The aim is a crystal among 15 crystals that contain copper whose maximum zone-centre phonon frequency without LO shift is 221 cm⁻¹, within 10 cm⁻¹. The maximum zone-centre phonon frequency without LO shift is obtained with PET-MAD-S 1.6 in UPET for one candidate after another. Earlier calculations provide the mean nearest-neighbour distance of all candidates. They are listed here.

| candidate | structure | mean nearest-neighbour distance (Å) |
|---|---|---|
| InCu2Sb | P-6m2 | 2.5958 |
| Cu2AgSn | Pm | 2.6707 |
| LiCu3Sn2 | P-3m1 | 2.5185 |
| Cu2AuBi | F-43m | 2.8551 |
| LaCuSO | P4/nmm | 2.3772 |
| NiCu2 | fluorite | 2.3449 |
| CuAg5Sn2 | Pm | 2.8707 |
| LiCuIBr | P3m1 | 2.5255 |
| InCuAg2 | Pmm2 | 2.8300 |
| CuAuSnBi | P3m1 | 2.7021 |
| ScAlCu2SeS3 | P1 | 2.3110 |
| InCuSn | R-3m | 2.7372 |
| Zn2Cu3 | R-3m | 2.5450 |
| Na2CuBr3 | P-3m1 | 2.8295 |
| Cu5Mo | P6_322 | 2.5578 |

Among crystals that contain copper, a larger mean nearest-neighbour distance has mostly gone with a lower maximum zone-centre phonon frequency without LO shift in earlier results. The search uses this to pick the next candidate.

First, Cu5Mo is calculated: 242 cm⁻¹. Too high, so the search moves to a larger mean nearest-neighbour distance. InCu2Sb, with 2.5958 Å, gives 219 cm⁻¹. This is the crystal that was looked for, and the search ends.